We are given 11 crystals of the NiAs type and wish to find one whose maximum zone-centre phonon frequency without LO shift lies within 20.0 cm⁻¹ of 326.9 cm⁻¹. The maximum zone-centre phonon frequency without LO shift is computed for a single candidate at a time, with PBE in VASP 6.6.1.

From earlier calculations, the bulk modulus of each candidate is already known, as listed below.

| candidate | bulk modulus (GPa) |
|---|---|
| PtBi | 107 |
| PdSb | 105 |
| GeSn | 47 |
| PtSb | 124 |
| PtPb | 90 |
| AuHg | 63 |
| ZrN | 246 |
| NbCu | 150 |
| FeSe | 78 |
| AlN | 241 |
| TaN | 338 |

Earlier results for crystals of the NiAs type show that those with a higher bulk modulus mostly have a higher maximum zone-centre phonon frequency without LO shift. We use this to guide the choice.

The first candidate is ZrN, whose maximum zone-centre phonon frequency without LO shift comes out at 617.1 cm⁻¹.

The result is above the target. The next candidate should have a lower bulk modulus, and PtSb, at 124 GPa, gives 175.5 cm⁻¹.

The straight line through the last pair of results reaches the target at a bulk modulus of about 166 GPa. We therefore take NbCu, whose bulk modulus is 150 GPa, and find 324.8 cm⁻¹.

This is the crystal that meets the target of 326.9 cm⁻¹, and we stop after three runs.